## Search for the biaxial strain in the (0001) plane that gives Hf3TiN4 (R-3m) a target density

At which biaxial strain in the (0001) plane does Hf3TiN4 (R-3m) have a density of 11.414 g/cm³? A deviation of up to 0.030 g/cm³ is accepted. The search uses optB88-vdW calculations run in SIESTA. No runs can be made at settings other than 0, +1, +2 and +3 %.

A first run at 0 % gives 11.743 g/cm³. The current value is too high. It is known that stretching a crystal usually lowers its density. The next setting is chosen on that basis. The run uses +1 %. It gives 11.608 g/cm³. A linear estimate from the last two runs gives about +2.4 %. The closest setting available is +2 %. The run there gives 11.470 g/cm³. The result moved toward the target but did not reach it. So the search continues to +3 %. It gives 11.333 g/cm³. Between +2 % and +3 % there is no further setting. Their results enclose the target of 11.414 g/cm³. Each result is outside the tolerance. The nearest is +2 %. It gives 11.470 g/cm³. The target would be reached at about +2.4 % on a straight line.

All runs from this protocol are collected in the following table. They appear in the order of execution.

| strain (%) | density (g/cm³) |
|---|---|
| 0 | 11.743 |
| 1 | 11.608 |
| 2 | 11.470 |
| 3 | 11.333 |